The goal is a bulk modulus of 83 GPa for ZnSiP2 (I-42d), with a tolerance of 1 GPa. We vary the share of P replaced by As and calculate each case with PBEsol in VASP. The choice is restricted. Runs are possible at 0, 25, 50, 75 and 100 %, and not at values in between.

The search begins at 0 %, and this run gives 93 GPa.

The first setting tried was the outermost one available. The value it produced was too high. Only one direction is left open. The next run uses 25 % and returns 88 GPa.

A straight line through the last two runs reaches the target at about 50 %. The nearest available setting is 50 %, which gives 83 GPa.

The result lies within the tolerance, so no further runs are needed.